Finding the biaxial strain in the (0001) plane that gives Sc2TiAgN4 (P-6m2) a chosen mean nearest-neighbour distance

Suppose we need the mean nearest-neighbour distance of Sc2TiAgN4 (P-6m2) to be 2.066 Å, to within 0.001 Å. At which biaxial strain in the (0001) plane does that happen? Calculations with revPBE in SIESTA 5.4.2 can tell us. Before you choose, check which settings are available. The calculations exist only for -1.5, -1, -0.5 and 0 %.

Our first try is at 0 %, and it gives 2.080 Å. So far the value is too high. Since stretching a crystal usually moves its atoms apart, the next setting should lie on the side this points to, so we try −0.5 %. It gives 2.075 Å.

Next, we draw a straight line through the last two points. It meets the target near −1.40 %, so we run at −1.5 %, the closest setting, and get 2.066 Å. Here the result matches the target of 2.066 Å within the tolerance, and the search ends.